The aim was to identify which of 14 crystals of space group I4/mcm had a maximum lasting d-shell moment of 0.509 μB within 0.030 μB. Candidates were calculated one after the other with PBEsol+DMFT in w2dynamics 1.1.5 on the bands of Quantum ESPRESSO 7.5. Prior to these calculations, the structures were relaxed with r2SCAN. The calculations assume a paramagnet at 600 K. The following table lists the candidates together with their maximum instantaneous d-shell moment, taken from earlier calculations.

```
candidate  max. instantaneous moment of a d shell (μB)
Al5Ni                                              1.0
Hf2Ni                                              1.0
Zr2Ni                                              1.0
Al5Co                                              1.3
Mn2B                                               2.0
Mn2Al                                              2.1
Pd2B                                               0.8
FePb2                                              2.7
Ti2Ni                                              1.7
Al2Ni                                              0.9
Ni2B                                               1.0
Al5Ru                                              1.4
CoGe2                                              1.4
Ta2Ni                                              1.1
```

Earlier results for crystals of space group I4/mcm showed that those with a larger maximum instantaneous d-shell moment mostly had a larger maximum lasting d-shell moment. This trend guided the choice of candidates.

First, 0.032 μB was obtained for Zr2Ni. This result was too low, so a crystal with a larger maximum instantaneous d-shell moment was taken next: Al5Ru, with 1.4 μB, gave 0.062 μB. The value lay below the target, and the search moved to a larger maximum instantaneous d-shell moment. The candidate Ti2Ni, with a maximum instantaneous d-shell moment of 1.7 μB, gave 0.247 μB. The last two results, joined by a straight line, pointed to a maximum instantaneous d-shell moment of about 2.1 μB. Among those left, Mn2Al was closest at 2.1 μB, and it gave 0.739 μB. A straight line through the last two results placed the target at a maximum instantaneous d-shell moment of about 1.9 μB. Of the remaining candidates, Mn2B came closest, with 2.0 μB, and gave 0.344 μB. The search terminated after five runs without identifying the wanted crystal. Its maximum instantaneous d-shell moment was constrained by the results and the guiding rule to lie between 2.0 μB and 2.1 μB, yet the untried candidates all lay outside this range. The result closest to it was 0.344 μB, obtained for Mn2B.